At what pressure does the lattice parameter b of Al2Ga2Sb3P (Amm2) come to 8.402 Å, give or take 0.004 Å? This search answers the question with PET-MAD-S 1.6 calculations run in UPET. Runs are available at 0, 0.5, 1 and 1.5 GPa and at no other settings.

Starting at 0.5 GPa, we get a result of 8.450 Å.
The value obtained so far is too high. Since pressure usually shortens the lattice parameters, the next run uses 1 GPa, which gives 8.426 Å.
Fitting a straight line through the last two runs, we expect the target near 1.50 GPa. The closest setting available is 1.5 GPa, and there the result is 8.403 Å.
The result is close enough to the target of 8.402 Å, and no further runs are needed.

The following table gathers the runs described above, kept in the order in which they were done.

| pressure (GPa) | b (Å) |
|---|---|
| 0.5 | 8.450 |
| 1 | 8.426 |
| 1.5 | 8.403 |